**Sr (fcc): finding the share of Sr replaced by Ca that gives the wanted longitudinal speed of sound**

I want to know at which share of Sr replaced by Ca the longitudinal speed of sound of Sr (fcc) reaches 4.0 km/s, within 0.1 km/s. I answer this with SevenNet-l3i5 calculations in SevenNet 0.13.0. The available runs cover 0, 37.5, 62.5, 75 and 100 % and nothing in between.

At 75 % the result is 3.5 km/s.

The value is too low. With a single run I cannot tell the direction, so I make a second run at 37.5 %, which gives 3.1 km/s.

That moved away from the target. I switch to 100 %, on the other side, and get 4.0 km/s.

That is close enough, so no further runs were needed.